**Selecting among crystals of space group Fmm2 that contain sulfur by effective electron mass**

The task is to find which of 8 crystals of space group Fmm2 that contain sulfur has an effective electron mass of 0.05 mₑ, within 0.01 mₑ. The effective electron mass is calculated for one candidate at a time with r2SCAN in VASP 6.6.1. The following table lists the band gap for each candidate, taken from earlier calculations.

```
candidate	band gap (eV)
BaAg2GeSe2S2	0.69
GaAgHg2Se2S2	0.30
Tl4Se3S	0.45
ZnAg2GeSe2S2	0.42
Pb4TeSeS2	0.80
Mg2Ge2SeC2S	0.78
Tl4SeS3	0.69
Rb2Pt3Se2S2	1.41
```

In crystals of space group Fmm2 that contain sulfur, the effective electron mass is mostly larger when the band gap is larger, as earlier results show. The search uses this trend to pick candidates. The first candidate is Tl4Se3S, with an effective electron mass of 0.24 mₑ. Since the value is above the target, a crystal with a smaller band gap is chosen next. This is GaAgHg2Se2S2, at 0.30 eV, and it gives 0.05 mₑ. This crystal meets the target of 0.05 mₑ, found after two runs.